### Finding the biaxial strain in the (0001) plane that gives C (R-3m) a chosen volume per atom

The aim here is to find the biaxial strain in the (0001) plane at which the volume per atom of C (R-3m) reaches 8.00 Å³, to within 0.03 Å³. This was done with calculations using GFN1-xTB in tblite. For this part of the report, the only settings that could be modelled were -3.6, -2.4, -1.2 and 0 %.

Starting at -2.4 % gives a value of 8.19 Å³.

It is known that stretching a crystal usually gives it more volume. As the result up to this point was too high, this pointed towards -3.6 %, which gave 8.01 Å³.

This lies close enough to the target of 8.00 Å³, and the search was therefore stopped after two runs.